Which of 11 crystals of space group P4/mmm has a density of 7.35 g/cm³, within 0.20 g/cm³? We calculate the density one candidate at a time with PBE in GPAW 26.7.0.

The mean atomic mass of each candidate is known beforehand and is shown below.

| candidate | mean atomic mass (u) |
|---|---|
| Sr3Fe2CuO6 | 44.51 |
| CsTlI2Br | 134.20 |
| TiTaAl2Ru4 | 85.88 |
| Ca2TiSnO6 | 34.27 |
| HfAlC2 | 57.37 |
| SrZrTi2O6 | 37.06 |
| Al2NiRu | 53.43 |
| TiIr2W | 154.04 |
| Sc2HfPbO6 | 57.16 |
| Ce2AlFeO6 | 45.91 |
| Zn2TeSe | 84.33 |

In earlier results for crystals of space group P4/mmm, the ones whose mean atomic mass is higher mostly have a density that is higher, so the mean atomic mass is a useful guide here. We start with Ce2AlFeO6, which gives a density of 6.92 g/cm³. Too low a value calls for a higher mean atomic mass. The candidate Al2NiRu, with 53.43 u, is calculated next and gives 6.86 g/cm³. This time the rule of thumb did not hold: Al2NiRu took us further from the target. So the mean atomic mass is not all that matters here. The search goes on. Since the result falls short of the target, the next candidate should have a higher mean atomic mass. HfAlC2 is chosen (57.37 u), and 8.20 g/cm³ is obtained. Being too high, this points towards a lower mean atomic mass. The candidate Sc2HfPbO6, with a mean atomic mass of 57.16 u, gives 7.40 g/cm³. With that, the crystal we were after is found, after four runs.